Choice of pressure for a target volume per atom in ZrHf (Cmmm)

For ZrHf (Cmmm) I look for the pressure that brings the volume per atom to 22.641 Å³ within 0.050 Å³. The runs are PBE calculations done in GPAW. I can only run calculations at the following settings: 0, 1.5, 3 and 4.5 GPa.

The run at 1.5 GPa comes first and gives 22.277 Å³.

The value so far is too low. Since pressure lowers the volume per atom, I move to 0 GPa, which gives 22.620 Å³. This meets the target of 22.641 Å³ within the tolerance, so no further run is needed.